# The mean nearest-neighbour distance of Zn2SeS (P3m1) as a function of biaxial strain in the (0001) plane, with a search for a target value

At which biaxial strain in the (0001) plane does the mean nearest-neighbour distance of Zn2SeS (P3m1) reach 2.3645 Å, within 0.0010 Å? I answer this with PBEsol calculations in VASP 6.6.1. Runs were possible only at 0, +0.75, +1.5 and +2.25 %, so the answer is limited to these settings.

The first run, at 0 %, gives 2.3517 Å.
The value so far is too low. Since stretching a crystal usually moves its atoms apart, I moved to +1.5 %, which gave 2.3647 Å.
This result is within the tolerance, which ends the search after two runs.
Interpolating between the runs, I estimate that exactly 2.3645 Å lies at about +1.477 %.